Using rVV10 in the unnamed code, we calculate the maximum zone-centre phonon frequency without LO shift of 15 crystals of space group Cm one by one until we find a value within 40.00 cm⁻¹ of 253.28 cm⁻¹.

The volumes per atom of the candidates, known from earlier calculations, are as follows:

| candidate | volume per atom (Å³) |
|---|---|
| InB2PN2 | 14.84 |
| Bi3As | 33.18 |
| NbMoS4 | 19.10 |
| W3Te5O | 25.01 |
| Sb3As | 31.17 |
| Ge7SnTe8 | 29.96 |
| Sb4TeSe5 | 29.25 |
| Ge7SnSe8 | 25.53 |
| AlB2SbN2 | 16.23 |
| W3Te5S | 25.59 |
| WMoTe4 | 26.73 |
| Pb4NClF4 | 22.35 |
| Al3B4N7 | 11.19 |
| Ge7SnO8 | 17.10 |
| AlB2PN2 | 13.74 |

Among crystals of space group Cm, a larger volume per atom has mostly gone with a lower maximum zone-centre phonon frequency without LO shift in earlier results, and this guides which candidate to try next.

1. Run 1: Sb3As, giving 185.33 cm⁻¹.
2. To bring the value up toward the target, we try a smaller volume per atom. Ge7SnTe8, at 29.96 Å³, gives 149.83 cm⁻¹.
3. With Ge7SnTe8, the value moved further from the target, which the rule of thumb did not predict. Volume per atom alone is not enough, so we keep searching. Since the value is too low, the next choice is Sb4TeSe5, whose volume per atom of 29.25 Å³ is smaller. It yields 186.19 cm⁻¹.
4. That is below the target, so the next candidate should have a smaller volume per atom: WMoTe4, whose volume per atom is 26.73 Å³. It gives 261.74 cm⁻¹.

That meets the requirement, and this crystal is the one the search was after. The search took four runs.